**Finding the shear strain between [001] and [110] at which ZnCd3S4 (P-43m) reached the band gap we wanted**

We used GPAW 26.7.0 with PBEsol+SOC to work out which shear strain between [001] and [110] gave ZnCd3S4 (P-43m) a band gap of 1.18 eV, allowing 0.01 eV either way. We did not relax the structures in these runs. That had been done beforehand with PBEsol. Only the settings 0, +1.5, +3 and +4.5 % are admissible for the calculations.

To begin with we ran at +4.5 %, and the result was 1.08 eV. That first run, at the outermost setting, gave a value that was too low. Nothing lay past it, so we went the other way to +1.5 %, and the result was 1.15 eV.

The linear estimate from the last two runs put the target at about +0.2 %, so we went to 0 %, the nearest available setting. That gave 1.17 eV. This was close enough to 1.18 eV, so no further runs were needed.